At which pressure does NaMo6Se8 (R-3) have a density of states near the Fermi level of 0.793 states/eV per atom, within 0.010 states/eV per atom? Calculations with GFN1-xTB in tblite provide the answer. Runs exist for 0, 2, 4 and 8 GPa and for no other settings, so the question has to be answered on this grid.

At 0 GPa, the starting point, the result is 0.911 states/eV per atom.

Since the first run, made at the end of the range, gave a value that was too high, every setting that could lower it lies on the same side. We take 2 GPa next and find 0.841 states/eV per atom.

From a straight line through the two latest points, the target should lie near 3.4 GPa. The closest setting available, 4 GPa, yields 0.786 states/eV per atom.

Since this lies within the tolerance, no further runs are needed. In total the search took three runs.